**Searching crystals of three elements for a wanted elastic constant C33**

The task: find, among 14 crystals of three elements, one with an elastic constant C33 of 274 GPa, to within 20 GPa. Each candidate is calculated separately with PET-OMat-S in UPET.

We already know the volume per atom of every candidate from earlier calculations. Here they are.

```
candidate         volume per atom (Å³)
TiAlCo (P3m1)                    14.19
Ni2HgSi (P4/mmm)                 13.49
MgMnO2 (P3m1)                    13.25
NaAuSe (P4/nmm)                  22.04
Si6SnC7 (I-4m2)                  11.21
Ni6PdPt (P4/mmm)                 12.06
Cu2PI (R-3m)                     18.30
Ta2SiC (R-3m)                    14.07
CuAuI2 (P3m1)                    31.18
Ag5AuSn6 (P-3m1)                 24.19
NiCu2Ag (I-4m2)                  12.96
ZrWB4 (P-6m2)                    10.11
NbAl2Ir (I-4m2)                  15.53
ZrTi2N3 (I4/mmm)                 10.61
```

Earlier results for crystals of three elements give a useful rule. A larger volume per atom mostly comes with a lower elastic constant C33. So the volume per atom guides the choice.

For MgMnO2, the first candidate, the elastic constant C33 is 143 GPa. This is too low. So the next crystal should have a smaller volume per atom. We take ZrWB4, with volume per atom 10.11 Å³. It gives 579 GPa. A straight line through the last two results reaches the target at a volume per atom near 12.31 Å³. The closest candidate still left is Ni6PdPt (12.06 Å³), which gives 268 GPa. This is the crystal we wanted. It took three runs.